## Finding a crystal with a required effective electron mass among crystals of four elements

The task is to find, among 16 crystals of four elements, a crystal whose effective electron mass is 0.594 mₑ, allowing a deviation of 0.030 mₑ. We calculate the candidates one after another with SCAN in VASP. All structures had been relaxed beforehand, using r2SCAN. Before we begin, it is helpful to see the band gap of each candidate. The values in the table come from earlier calculations.

```
candidate,structure,band gap (eV)
CdPbTeS,R3m,0.41
K3NaSe2O8,P-3m1,4.51
Zn5TeSe2S2,I-4m2,1.55
HfSi3PbO9,P-6c2,3.94
CaSn2PbO6,I-42m,2.24
Sc3Ti2N3O4,I-4m2,0.84
SrHfSi3O9,P-6c2,5.31
Al2In4SbAs5,Cm,0.40
AlGa2As2P,P3m1,1.31
ZrHf2SiO8,P2,4.18
Si2Ge3SnC6,Cm,1.43
Al3Ga3In2As8,C2,0.75
Ba3HfGeO7,I4mm,2.90
Al4CdAs4S,R3m,1.91
Cs2SnBr4Cl2,I4/mmm,1.95
Sc3Al2InN6,Cm,1.63
```

To choose among the candidates, we can draw on earlier results for crystals of four elements. In these, crystals with a larger band gap mostly have a larger effective electron mass.

Our starting candidate is CdPbTeS, whose effective electron mass is found to be 0.188 mₑ. Since the value is too low, the next candidate should have a larger band gap. We take Cs2SnBr4Cl2 (1.95 eV) and find 0.470 mₑ. Assuming a straight line through the two most recent points, the target should correspond to a band gap of about 2.63 eV. We therefore calculate Ba3HfGeO7, whose band gap of 2.90 eV is closest, and obtain 0.614 mₑ. With this result we have found the crystal we were looking for, and no further candidates need to be examined.